This section seeks, among 12 crystals of space group P1, one whose effective hole mass is 2.62 mₑ within 0.10 mₑ. Each candidate is calculated in turn with r2SCAN in the unnamed code. Relaxed structures were taken from a prior step with PBEsol.

Earlier calculations give the band gap of each candidate, as listed below.

| candidate | band gap (eV) |
|---|---|
| Si8Ge3Sn | 0.6 |
| ScAlGa4In2O12 | 2.9 |
| Zn10Te3SeS6 | 2.1 |
| Zn4AsPH2O10 | 3.4 |
| Mg3ZnSi4N8 | 4.3 |
| MgZn3Si4N8 | 4.0 |
| Ta3NbO10 | 3.4 |
| Ge2SnTe2Se | 0.4 |
| LuScSiGeO7 | 5.2 |
| Al3Ga2InAs4P2 | 1.7 |
| ZrHf2Si3N8 | 3.1 |
| Ga3In2AsN4 | 0.6 |

Among crystals of space group P1, a larger band gap has mostly gone with a larger effective hole mass in earlier results, and the choice of candidates follows this. With Ga3In2AsN4 as the first candidate, the result is 0.17 mₑ. The result is too low, so the next candidate should have a larger band gap: MgZn3Si4N8, at 4.0 eV, which gives 1.17 mₑ. Too low a result points to a larger band gap, and LuScSiGeO7, at 5.2 eV, is calculated next, yielding 2.59 mₑ. With this result inside the tolerance, the search among crystals ends after three runs.